A series of PET-OMAD-S calculations with UPET 0.3.1 was used to identify the pressure at which the volume per atom of Cu6Pt (R-3m) comes to 11.77 Å³, within 0.03 Å³. Calculations are available only at the following settings: 0, 2.5, 5 and 10 GPa.

The first run, at 2.5 GPa, gives 11.92 Å³.

It is known that pressure lowers the volume per atom. As the value so far was too high, the search moved to 5 GPa, where the result was 11.76 Å³. The result is within the tolerance, so no further runs were required.